Calculations with PBE, performed in the unnamed plane-wave code, are used to locate the strain along [100] under uniaxial stress at which NiGe (Pnma) has a volume per atom of 13.692 Å³, within 0.005 Å³. Within this study, a crystal can be computed at -1.6, -0.8, 0, +0.8 and +1.6 % only.

The search begins at 0 %, where the result is 13.722 Å³.

It is well established that stretching a crystal usually gives it more volume. As the current result was too high, the setting -1.6 % was the sensible next choice, and it returned 13.668 Å³.

On a linear estimate from the last two runs, the target lies near -0.89 %. The nearest setting on offer is -0.8 %, with a result of 13.693 Å³.

With this result inside the tolerance, the search is complete after three runs.